The task is to find the share of Al replaced by Ga at which LiAlO2 (P4_12_12) has a band gap of 5.5 eV, to within 0.1 eV. The band gap is calculated with HSE06@PBE in GPAW 26.7.0. The crystal structures were relaxed beforehand with PBE. The available settings are 0, 25, 50, 75 and 100 %, and no other values can be run.

At 0 %, the first calculation gives 6.3 eV. Next comes 25 %, which gives 5.8 eV. It is chosen because the first run, made at the extreme setting, gave a value that was too high, so only settings on the opposite side are left to try. The linear estimate from the last two runs is about 40 %. The closest setting we can use is 50 %, and there the result is 5.5 eV. No more runs are needed, since this result is within the tolerance of the target.